The search covers 14 crystals of space group P4/mmm, with the goal of a refractive index of 2.104 to within 0.040. Candidates are calculated one by one with PBE as implemented in VASP.

For each candidate, the band gap has already been calculated. These values are given in the table that follows.

```
candidate   band gap (eV)
TaAlPb2O6           1.561
Ba3ZrSn2O9          1.236
LiLaTi2O6           1.985
BaMgF4              5.092
RbNaTa2O6           2.135
SrCdF4              3.897
NaLiCl2             5.428
LaLuGa2O6           3.151
LiMg6GaO8           2.435
BaCaF4              6.254
BaSrF4              6.417
Li4SeS              2.973
SrCaTi2O6           1.831
Sr3Ti2SnO9          1.829
```

Earlier results for crystals of space group P4/mmm show that those with a larger band gap mostly have a lower refractive index. This guides the choice of candidates. For the first candidate, BaCaF4, the calculated refractive index is 1.524. Since the result is below the target, a crystal with a smaller band gap is chosen next. This is LaLuGa2O6, whose band gap is 3.151 eV, and its result is 2.230. A straight line through the last two results places the target at a band gap of about 3.705 eV. Of the remaining candidates, SrCdF4 comes nearest, with 3.897 eV, and it gives 1.581. The interval from 3.151 eV to 3.897 eV is where, according to the results and the guiding rule, the band gap of the wanted crystal should lie. None of the candidates not yet computed falls inside it, and the search therefore ended without a result. Its closest approach was LaLuGa2O6, at 2.230.